I searched 12 crystals of space group P-4m2 that contain phosphorus for one with a maximum zone-centre phonon frequency without LO shift of 452.5 cm⁻¹, allowing 6.0 cm⁻¹ either way. The maximum zone-centre phonon frequency without LO shift of each candidate came from a separate PBEsol calculation in VASP. The table below lists the bulk modulus for each candidate, as known from earlier calculations.

| candidate | bulk modulus (GPa) |
|---|---|
| GaIn2As2P | 62.7 |
| In4Sb3P | 47.0 |
| Al3CuP2Te2 | 71.8 |
| Ga2SbP | 64.5 |
| Ga3CuP2Te2 | 69.0 |
| AlGa3P4 | 85.3 |
| AlIn3P4 | 71.5 |
| In3AuP2Te2 | 57.4 |
| In3CuP2Te2 | 57.7 |
| Al4AsP3 | 83.1 |
| CdPbP2 | 57.0 |
| Al3CuP2Se2 | 79.0 |

A helpful pattern from earlier work on crystals of space group P-4m2 that contain phosphorus is that those with a higher bulk modulus mostly have a higher maximum zone-centre phonon frequency without LO shift. We can use that to decide which candidate to try.

For the first run I took Al3CuP2Se2, and the result is 444.3 cm⁻¹. The result is below the target. I therefore moved to a crystal with a higher bulk modulus, namely Al4AsP3 (83.1 GPa), which gives 456.3 cm⁻¹. This is close enough to the target of 452.5 cm⁻¹, so the search ends here, after two runs.